Film height of AlGaIn4Te3Se3 (single layer) as a function of biaxial strain in its plane

The runs below seek the biaxial strain in its plane at which AlGaIn4Te3Se3 (single layer) has a film height of 5.559 Å, within 0.007 Å. All of them were carried out with PET-OMat-S in UPET. Because runs are possible only at -1.5, -0.75, 0, +0.75 and +1.5 %, any setting outside this list lies beyond what the data set can address.

At +0.75 %, the starting point, the calculation yields 5.479 Å. The value is below the target. Since one run alone does not tell in which direction to go, a second one follows at 0 %, giving 5.510 Å.

A straight line through the last two runs reaches the target at about -1.19 %. The nearest available setting is -1.5 %, and the run there gives 5.575 Å. Because the values at -1.5 % and 0 % lie on either side of the target, the next point is chosen at -0.75 %, between them. It gives 5.542 Å. Between the neighbouring settings -1.5 % and -0.75 % the result passes the target of 5.559 Å, but neither of them lands within the tolerance, and no setting satisfies the search. The nearest result belongs to -1.5 %, with 5.575 Å. Interpolating linearly between the two gives an estimate of about -1.14 %.

The table below lists every run described above in the order in which it was carried out.

| strain (%) | height (Å) |
|---|---|
| 0.75 | 5.479 |
| 0 | 5.510 |
| -1.5 | 5.575 |
| -0.75 | 5.542 |